Here I look among 12 crystals of space group F-43m for one with a density of 7.426 g/cm³ within 0.200 g/cm³, calculating each candidate in turn with PW91 in VASP. The mean atomic mass of each candidate is already known and listed below.

| candidate | mean atomic mass (u) |
|---|---|
| CaLiPb2 | 115.35 |
| BaSrZrSnO6 | 53.09 |
| NiCuAgSn | 87.20 |
| NbMnAlCo | 58.44 |
| Si5GeN8 | 23.22 |
| CaLiZn2 | 44.44 |
| Mg2SeS | 39.91 |
| SrCaOsH6 | 36.00 |
| GeSn5N8 | 55.59 |
| Hf5GeN8 | 76.94 |
| TaMnAlCo | 80.45 |
| TaTeS | 113.54 |

In earlier results for crystals of space group F-43m, the density is mostly higher when the mean atomic mass is higher. This tells me which candidate to try.

My first choice is CaLiZn2, which gives 3.824 g/cm³. The result is below the target. Next I try TaMnAlCo, whose mean atomic mass is higher (80.45 u), and obtain 10.188 g/cm³. The straight line through the last two results crosses the target at a mean atomic mass of about 64.82 u. I therefore calculate NbMnAlCo (58.44 u), which gives 7.393 g/cm³. The result is within the tolerance, so this is the crystal I wanted.